### Matching a target volume per atom within crystals that contain magnesium

Which of these 12 crystals that contain magnesium reaches a volume per atom of 20.7 Å³ (within 0.7 Å³)? We check one candidate after another with PBE calculations in VASP. The table below gives the mean atomic mass of each candidate, which is known beforehand.

| candidate | structure | mean atomic mass (u) |
|---|---|---|
| MgCd3Se4 | I-42m | 84.68 |
| Mg5Te2 | P-1 | 53.82 |
| Mg12H | Pm | 22.51 |
| MgH2 | I4_1/amd | 8.77 |
| Mg2O | CdI2 type | 21.54 |
| SrLaMg6 | Amm2 | 46.55 |
| Mg2O | P-62m | 21.54 |
| MgSnO2 | C2/m | 43.75 |
| MgZn3Te4 | P-43m | 91.36 |
| MgRe | CsCl type | 105.26 |
| Mg3Zn2O | Cmmm | 36.61 |
| Mg4Sn | Im-3m | 43.19 |

Among crystals that contain magnesium, a higher mean atomic mass has mostly gone together with a larger volume per atom in earlier results, which helps guide the choice here. Starting with MgCd3Se4, we get 29.1 Å³. Too high, so the next candidate should have a lower mean atomic mass. We take Mg5Te2 (53.82 u) and get 27.6 Å³. The result is above the target, so we move to a lower mean atomic mass and try Mg2O (CdI2 type), at 21.54 u. It gives 13.8 Å³. Drawing a straight line through the last two points, the target should be near a mean atomic mass of 37.68 u. We take Mg3Zn2O (36.61 u), the nearest one left, and get 20.9 Å³. The result falls inside the tolerance, so this crystal is the one we were after.